Which of 14 crystals that contain arsenic has an estimated Vickers hardness of 4.8 GPa, within 0.1 GPa? Candidates were calculated one at a time using PBEsol in the unnamed code. Values of formation energy for all candidates, taken from previous calculations, were as follows.

| candidate | formation energy (eV/atom) |
|---|---|
| AlIn2AsP2 (P3m1) | -0.2750 |
| In3AsPN (P3m1) | 0.0448 |
| Ga7Sb3As4 (R3m) | -0.1985 |
| Al2Ga4As5P (C222) | -0.3669 |
| Al3In2As2P3 (R3m) | -0.3650 |
| In6SbAs4P (Cm) | -0.1570 |
| Al6As5P (P3m1) | -0.4510 |
| Al5AsP3N (R3m) | -0.5055 |
| In5AsP3N (Imm2) | -0.0767 |
| Ga3SbAsP (Cm) | -0.2392 |
| Al7Sb3As4 (R3m) | -0.2647 |
| Ga2SbAs (P3m1) | -0.1840 |
| Ga5SbAsP3 (R3m) | -0.2823 |
| Al2Ga2SbAs2P (P2) | -0.2999 |

Earlier results for crystals that contain arsenic showed that those with a higher formation energy mostly had a lower estimated Vickers hardness. This trend was used to choose the next candidate.

The first candidate was Ga5SbAsP3, with an estimated Vickers hardness of 6.2 GPa. Too high. The next candidate, In5AsP3N, had a higher formation energy (-0.0767 eV/atom) and gave 4.8 GPa. The requirement was met, and no further crystals were examined.